My goal was an in-plane stress of -0.7 GPa for ZrSn3Se8 (P-3m1), within 0.2 GPa, by adjusting the biaxial strain in the (0001) plane. I did the calculations in the unnamed plane-wave code at the rVV10 level. Any run I do has to be at one of -1.5, -0.75, +0.75 and +1.5 %, as no other settings are possible.

The first calculation was at +0.75 %. It came out at 0.8 GPa.

The last result was too high, and since more stretching needs more tensile stress, -0.75 % was the sensible next setting. That run gave -0.8 GPa.

That falls within the tolerance, so I did not need further runs. It took two runs in all.